# Selecting from crystals of space group C2 by band gap

We seek a crystal among 13 crystals of space group C2 with a band gap of 0.94 eV, within 0.06 eV. The band gap is computed for one candidate at a time. The calculations use LDA in GPAW 26.7.0. All structures had been relaxed with r2SCAN before this step.

We already know the mean atomic mass of every candidate. The table lists these values.

```
candidate    mean atomic mass (u)
Ta3NbP4                        95
Cu4AuSn                        95
HfNbN2                         75
Ti2WSi2Ge4                     70
Sc2In2N3F3                     42
Sc2In2Sb3F3                    74
AlGa2P3                        43
ZnHgPbS3                       95
Ga3InCd2S8                     58
Sc2In2P3F3                     47
ZrHfSi2Ge2                     79
Sc2In2As3F3                    60
ZnCdHgS3                       79
```

For crystals of space group C2, mean atomic masses and band gaps mostly move in opposite directions in earlier results. So a higher mean atomic mass points to a smaller band gap. The choice follows this rule.

1. We start with Sc2In2N3F3. The result is 1.66 eV.
2. The result lies above the target. So we move to a higher mean atomic mass. Ti2WSi2Ge4, with 70 u, gives 0.00 eV.
3. A straight line through the last two results puts the target at a mean atomic mass of about 54 u. Among those left, Ga3InCd2S8 comes nearest, at 58 u. It gives 0.90 eV.

This crystal is the one we were looking for. The search ends.